### Which strain along [11-20] under uniaxial stress gives Ni3S2 (R32) the volume per atom we want?

For Ni3S2 (R32), which strain along [11-20] under uniaxial stress gives a volume per atom of 12.820 Å³, within 0.004 Å³? I find out by running WC calculations in SIESTA. You can choose among -2.4, -1.6, -0.8 and 0 %, since these are the settings at which runs can be done.

At 0 %, the first result is 12.851 Å³.

The value so far is too high. Since stretching a crystal usually gives it more volume, I know which side to search on, and I try -0.8 % next. It gives 12.819 Å³.

Close enough: the search finishes here, after two runs in total.